The target is an ionisation energy of 7.3 eV, within 0.1 eV. The candidates are 8 sheets that contain lead. Each is calculated in turn with r2SCAN in VASP 6.6.1. A separate relaxation with rev-vdW-DF2 gave the crystal structures. Earlier calculations give the band gap of each candidate. The table lists these values.

```
candidate                           form  band gap (eV)
PbSb2Te4                        2 layers           0.53
SnPbO2                      single layer           2.97
PbSe                            3 layers           1.33
Pb3SO6                          2 layers           3.22
PbO                             4 layers           1.86
PbBr2      parallel, Br over a deeper Br           3.06
PbSeO3                          2 layers           3.67
PbCl2                       single layer           3.55
```

The choice rests on earlier results for sheets that contain lead. There, a larger band gap mostly comes with a higher ionisation energy.

First candidate: PbCl2, with an ionisation energy of 7.7 eV. The result lies above the target. So we move to a smaller band gap. PbBr2, with 3.06 eV, gives 7.2 eV. This crystal is the one we were looking for. The search ends.